### On the share of In replaced by Al needed for a given lattice parameter b in Ga2In3As2P3 (Cm)

To find the share of In replaced by Al that brings the lattice parameter b of Ga2In3As2P3 (Cm) to 4.03 Å within 0.01 Å, runs with PBE in the unnamed code are made at several settings. Runs could be performed at 0, 33.3, 66.7 and 100 % and at no other settings.

The first run, at 100 %, gives 3.96 Å. With the first run placed at the extreme end of the range and its result too low, the search could only move in one direction. 33.3 % was therefore tried next, giving 4.07 Å. The last two runs, joined by a straight line, point to about 58 %. The closest available setting, 66.7 %, gives 4.01 Å. In the end, none of the available settings is suitable. The target of 4.03 Å sits between the results of 33.3 % and 66.7 %, neither of which is close enough. The best available is 66.7 %, at 4.01 Å, while linear interpolation points to about 56 %.